The target is a volume per atom of 12.468 Å³ for SnO2 (rutile), within 0.030 Å³. The setting to vary is biaxial strain in the (001) plane. Each run uses MACE-MPA-0 in MACE. The settings at which a calculation may be performed are restricted to -1, 0, +1 and +2 %.

The search begins at +2 %. There the value is 12.863 Å³.

So far the result was too high. It is known that stretching a crystal usually gives it more volume. That pointed to +1 % as the next setting. The run gave 12.695 Å³.

A linear estimate puts the target near -0.4 %. The nearest setting available is 0 %. There the result is 12.534 Å³.

The result came closer to the target. The next run moves further, to -1 %. It yields 12.377 Å³.

No setting meets the target of 12.468 Å³. The target lies between the results for -1 % and 0 %. These two settings are neighbours. Neither result is within the tolerance. The closest is 0 %, at 12.534 Å³. A straight line between the two results reaches 12.468 Å³ at about -0.4 %.